## Finding a density match among crystals of three elements

Goal: among 11 crystals of three elements, find one with a density of 7.0 g/cm³, within 0.2 g/cm³. Density is calculated one candidate at a time with PBE in the unnamed code.

Available beforehand: mean atomic mass for every candidate.

```
candidate  structure  mean atomic mass (u)
Hf3SnO8        P-4m2                  65.2
CuAu5Sn6       P-3m1                 146.7
Hf3Ge3N8          Cc                  61.8
Ga3AlN4         C2/m                  36.5
ZnCd2S3         Imm2                  64.4
SnPb3Se4       Pm-3m                 132.0
Ni6Sn2B        P-62m                  66.7
Fe5Co2Pd3     P4/mmm                  71.6
Ti11VO24        Pmm2                  26.7
Al3InO6           Cm                  29.2
NbAsO4          Pnna                  38.6
```

The choice follows a trend seen before in crystals of three elements. A higher mean atomic mass there mostly means a higher density.

Run 1, NbAsO4: 4.6 g/cm³. The result is below target, so Fe5Co2Pd3, with a higher mean atomic mass of 71.6 u, is next. It gives 9.2 g/cm³. From a linear estimate, the target lies at a mean atomic mass of about 55.8 u. Hf3Ge3N8 has 61.8 u and yields 6.9 g/cm³. This crystal meets the target within tolerance. The search stops here.